At what biaxial strain in the (0001) plane does the strain normal to the plane of Mo2TeSe2S (P3m1) come to -0.3 %, give or take 0.1 %? This search answers the question with PET-MAD-S 1.6+D3(BJ) calculations run in UPET. Runs are available at -1.5, -0.75, +0.75 and +1.5 % and at no other settings.

At -0.75 %, the starting point, the calculation yields 0.3 %. The value obtained so far is too high. Since a crystal that is stretched in a plane usually gets thinner across it, the next run uses +1.5 %, which gives -0.6 %.

At +0.75 %, the available setting closest to the linear estimate of +0.75 % from the last two runs, the result is -0.3 %. This is within the tolerance, so the search is complete.